This entry tracks the search for the strain along [110] under uniaxial stress that brings the minimum direct gap of SiO2 (rutile) to 6.37 eV, within 0.02 eV, using r2SCAN+D3(BJ)-ATM calculations in the unnamed code. Runs exist for -1.2, 0, +1.2 and +2.4 % and for no other settings.

A first calculation at 0 % comes out at 6.60 eV.

Too high so far. To see which way the value moves, we add a run at +1.2 %, which gives 6.48 eV.

A linear estimate from the last two runs points to about +2.3 %. We use +2.4 %, the closest setting available, and get 6.36 eV.

That result is within the tolerance, which ends the search.